# Determination of the biaxial strain in the (110) plane that gives HfWO4 (P4/mmm) a prescribed density

For HfWO4 (P4/mmm), the biaxial strain in the (110) plane is sought at which the density equals 11.322 g/cm³, within 0.020 g/cm³. Calculations with PBEsol, carried out in VASP, provide the answer. Calculations can be performed only at the following settings: 0, +1, +2 and +3 %.

The initial run is made at 0 %. It gives 11.624 g/cm³.

The next run uses +2 % and gives 11.321 g/cm³. This setting was chosen because the value so far was too high, and stretching a crystal usually lowers its density.

This result agrees with the target of 11.322 g/cm³ within the tolerance, and the search ends after two runs.